### The formation energy of crystals that contain bromine: a search for a given value

To identify which of 11 crystals that contain bromine reaches a formation energy of -0.469 eV/atom within 0.090 eV/atom, the formation energy is calculated candidate by candidate with PBE+D4 as implemented in VASP 6.6.1.

The mean atomic mass is already known for each candidate and is listed in the following table.

```
candidate,mean atomic mass (u)
Ag6Br3N (Fm-3m),90
Zn2BrCl3 (P3m1),53
Cu6Br3N (Fm-3m),63
NaBr (rock salt),51
Mg2BrCl3 (P3m1),39
CaCdBr4 (P2/m),79
Cd2BrCl3 (P3m1),69
Cu2SbBr (P3m1),82
Li6Br3N (Fm-3m),30
Ca2BrCl3 (P3m1),44
Ag3Br2Cl (P-3m1),86
```

Earlier results indicate that, within crystals that contain bromine, the formation energy mostly rises with the mean atomic mass: those with a higher mean atomic mass have a higher formation energy. The search was directed on this basis.

1. Calculation of Li6Br3N as the first candidate yields -1.184 eV/atom.
2. To raise the result, a crystal with a higher mean atomic mass is selected: NaBr (51 u). Its calculation yields -1.749 eV/atom.
3. For NaBr, the result departs from the target rather than approaching it, which shows that the mean atomic mass does not fully determine the outcome. The search proceeds. To raise the result, a crystal with a higher mean atomic mass is selected: CaCdBr4 (79 u). Its calculation yields -1.699 eV/atom.
4. The value is too low, and Ag6Br3N, having a higher mean atomic mass of 90 u, is therefore examined. It gives 0.191 eV/atom.
5. From a straight line through the last two points, the target is expected near a mean atomic mass of 86 u. Among those remaining, Ag3Br2Cl (86 u) is nearest, and its calculation gives -0.470 eV/atom.

This crystal is therefore the one that was sought, and the search was concluded after five runs.